On the choice of thickness of a film with (11-20) faces that gives CaGa2 (P6/mmm) a desired work function

Calculations with r2SCAN in VASP are used to determine the thickness of a film with (11-20) faces at which CaGa2 (P6/mmm) attains a work function of 3.99 eV, to within 0.02 eV. The geometries on which these values rest were obtained earlier by relaxation with PBE. It should be kept in mind that the available settings are restricted to 4.3, 6.5, 8.6 and 10.8 Å, and no calculation can be performed between or beyond them.

We begin at 8.6 Å, where the calculation gives 4.04 eV. As the result is too high and one run is not enough to tell the direction, we try 10.8 Å next, which gives 4.12 eV. This moved away from the target, so we turn to the other side and try 6.5 Å, which gives 4.00 eV. With this value inside the tolerance, the search comes to an end.